The aim is to find the strain along [001] under uniaxial stress at which the volume per atom of RbNaHI (P4mm) equals 34.88 Å³ to within 0.04 Å³. Calculations were performed with PBE in VASP. The computed settings are restricted to -1, 0, +1 and +2 %.

Starting at +1 %, the calculation gives 35.39 Å³.

Because stretching a crystal usually gives it more volume and the present value is too high, setting -1 % was taken next. It gave 34.90 Å³.

This meets the target within the tolerance, so the search terminates.